Here the task is to tune the biaxial strain in the (0001) plane until the strain normal to the plane of MgZnO2 (P-6m2) is -0.68 %, within 0.10 %. The runs are done with rigid-ion Morse in LAMMPS. The available runs cover -2, -1, +1 and +2 %, and no other settings.

Starting at -2 %, we obtain 1.52 %.

So far the value is too high. Since a crystal that is stretched in a plane usually gets thinner across it, the next run uses -1 %, which gives 0.73 %.

A straight line through the last two runs reaches the target at about +0.8 %. The nearest available setting is +1 %, which gives -0.67 %.

We are within the tolerance now, so the search stops here after three runs.